Selection of a crystal by effective hole mass from crystals of three elements

We sought, among 10 crystals of three elements, a crystal with an effective hole mass of 1.000 mₑ to within 0.030 mₑ. Candidates were calculated one after another with revPBE using VASP.

Values of the band gap from earlier calculations are collected for all candidates in the following table.

| candidate | structure | band gap (eV) |
|---|---|---|
| InBN2 | P3m1 | 0.7 |
| Zr3Si3N8 | R-3m | 1.1 |
| Al2SbAs | P-4m2 | 0.7 |
| Zn5HgS6 | P3m1 | 0.9 |
| Si3SnC4 | Amm2 | 0.9 |
| Zn5SnS6 | P3m1 | 0.6 |
| Zn5PbS6 | P3m1 | 0.8 |
| Sc2AlN3 | I4/mmm | 0.4 |
| SnSiO4 | C2 | 2.5 |
| MgCd3Se4 | Amm2 | 0.9 |

Among crystals of three elements, a larger band gap has mostly been found together with a larger effective hole mass in earlier results, and the selection of candidates was guided accordingly.

For SnSiO4, the first candidate, the calculation yields 1.938 mₑ. Since the result is too high, Sc2AlN3, whose band gap is smaller at 0.4 eV, was calculated next, giving 0.343 mₑ. A straight line through the two most recent results meets the target at a band gap near 1.3 eV. The nearest remaining candidate, Zr3Si3N8 with 1.1 eV, gives 0.640 mₑ. With the target set at 1.000 mₑ, the search did not yield a matching crystal. The rule applied throughout, together with the results obtained, constrains the band gap of the wanted crystal to lie between 1.1 eV and 2.5 eV. None of the candidates not yet examined falls in this window, and the best approximation remains Zr3Si3N8, with 0.640 mₑ.